Calculations with r2SCAN in GPAW 26.7.0 were made for one candidate after another, to find among 15 crystals that contain molybdenum one with a formation energy of -1.1202 eV/atom within 0.0500 eV/atom. Earlier calculations had already given the mean nearest-neighbour distance of every candidate. These values were as follows.

```json
[
  {"candidate": "TaIr2MoSi2 (Pmn2_1)", "mean nearest-neighbour distance (Å)": 2.45},
  {"candidate": "TaWMo2N2 (P4mm)", "mean nearest-neighbour distance (Å)": 2.17},
  {"candidate": "TiMoN (I-4m2)", "mean nearest-neighbour distance (Å)": 2.09},
  {"candidate": "WMo3Si8 (C2/m)", "mean nearest-neighbour distance (Å)": 2.59},
  {"candidate": "Ta2Nb2VMoN6 (P-6)", "mean nearest-neighbour distance (Å)": 2.06},
  {"candidate": "W5Mo3 (P2)", "mean nearest-neighbour distance (Å)": 2.74},
  {"candidate": "NbMoSi2Ge2 (F222)", "mean nearest-neighbour distance (Å)": 2.56},
  {"candidate": "Ti3Al2Mo3C4 (P-3m1)", "mean nearest-neighbour distance (Å)": 2.22},
  {"candidate": "WMo3 (Cmmm)", "mean nearest-neighbour distance (Å)": 2.73},
  {"candidate": "Ti3Cu5Mo2 (P3m1)", "mean nearest-neighbour distance (Å)": 2.63},
  {"candidate": "CoRuMo2 (P3m1)", "mean nearest-neighbour distance (Å)": 2.62},
  {"candidate": "BaMoSe4 (I4_1/a)", "mean nearest-neighbour distance (Å)": 2.49},
  {"candidate": "VAlMoGe3 (Cm)", "mean nearest-neighbour distance (Å)": 2.64},
  {"candidate": "MoN (WC type)", "mean nearest-neighbour distance (Å)": 2.18},
  {"candidate": "Ni3Mo (Pmmn)", "mean nearest-neighbour distance (Å)": 2.48}
]
```

The choice of candidates followed earlier results for crystals that contain molybdenum, in which a larger mean nearest-neighbour distance mostly came with a higher formation energy.

The first candidate was BaMoSe4, with a formation energy of -0.9996 eV/atom. This was too high, so a crystal with a smaller mean nearest-neighbour distance came next: TaIr2MoSi2, with 2.45 Å. It gave -0.7178 eV/atom. With TaIr2MoSi2, the result went the wrong way despite the rule of thumb, which showed that the mean nearest-neighbour distance alone did not settle the matter. The search was continued. A result that high called for a smaller mean nearest-neighbour distance. The next candidate, Ti3Al2Mo3C4, with a mean nearest-neighbour distance of 2.22 Å, gave -0.6065 eV/atom. Against the rule of thumb, the result for Ti3Al2Mo3C4 lay further from the target than before. The mean nearest-neighbour distance thus did not account for everything, and the search proceeded. A result that high called for a smaller mean nearest-neighbour distance. The next candidate, Ta2Nb2VMoN6, with a mean nearest-neighbour distance of 2.06 Å, gave -1.1007 eV/atom. With this result, the crystal that had been sought was found after four runs.